We search 11 crystals of space group Cm that contain arsenic for a bulk modulus of 54.9 GPa, within 0.8 GPa. Each candidate needs its own calculation. These use PBE in GPAW.

Earlier calculations give the formation energy of every candidate. These values are listed below.

```
candidate	formation energy (eV/atom)
NbVAs4	-0.4597
Al2SbAs	-0.3081
Al2GaSbAs2	-0.3278
Al4Sb2AsP	-0.3302
Al4SbAsP2	-0.4316
Al3Ga3Bi2SbAs3	-0.1905
AlGa3Bi2As2	-0.1486
AlIn2As2P	-0.3375
GaInAs2	-0.2865
Al4As3P	-0.5179
AlGa5As6	-0.3686
```

We know something about crystals of space group Cm that contain arsenic from earlier results. When their formation energy rises, their bulk modulus mostly falls. So a candidate with a higher formation energy likely has a lower bulk modulus.

1. The first calculation is for Al4SbAsP2. It gives 67.8 GPa.
2. We are above the target. Next is AlGa5As6, with a higher formation energy of −0.3686 eV/atom. Its result is 63.7 GPa.
3. Draw a straight line through the last two points. It meets the target at a formation energy of about −0.2334 eV/atom. We take Al3Ga3Bi2SbAs3, with −0.1905 eV/atom, which gives 50.7 GPa.
4. A linear estimate from the last two results points to a formation energy near −0.2480 eV/atom. The closest remaining candidate is GaInAs2 (−0.2865 eV/atom). The result is 55.4 GPa.

This crystal meets the tolerance. The search ends after four runs.